I want to find, among 13 crystals that contain indium, one with a band gap of 0.450 eV, within 0.070 eV. I compute the candidates one after another with r2SCAN+D3(BJ)-ATM in the unnamed code. For each candidate the volume per atom is available from earlier calculations and is listed here.

| candidate | volume per atom (Å³) |
|---|---|
| InAuTe2 (I-42d) | 32.926 |
| In2O3 (Pbcn) | 12.270 |
| In2Au2SeS3 (C2) | 24.750 |
| Ga2In2Se3S (P3m1) | 26.470 |
| Ga3InAsP3 (Amm2) | 21.961 |
| Ga3InSb3As (Amm2) | 28.555 |
| Al3InAs4 (P-43m) | 23.873 |
| InTe (P6_3/mmc) | 36.330 |
| InAs (wurtzite) | 28.158 |
| In4GeSb2Se (I-42m) | 32.057 |
| GaInGe2Te6 (P312) | 31.217 |
| GaIn3Se4 (Cm) | 28.496 |
| ScInN2 (P3m1) | 14.820 |

Among crystals that contain indium, a larger volume per atom has mostly gone with a smaller band gap in earlier results. I let this guide my choice.

For the first candidate, In4GeSb2Se, the result is 0.000 eV.

With the result below the target, I go to a smaller volume per atom and calculate GaIn3Se4 (28.496 Å³). It gives 0.871 eV.

The linear estimate points to a volume per atom of about 30.217 Å³. I take GaInGe2Te6, whose volume per atom of 31.217 Å³ is nearest among the remaining ones, and get 0.528 eV.

After three runs I end the search here. By the results so far and the rule I followed, the volume per atom of the wanted crystal should lie between 31.217 Å³ and 32.057 Å³. None of the remaining candidates has a value in that range. The nearest I came was 0.528 eV, for GaInGe2Te6.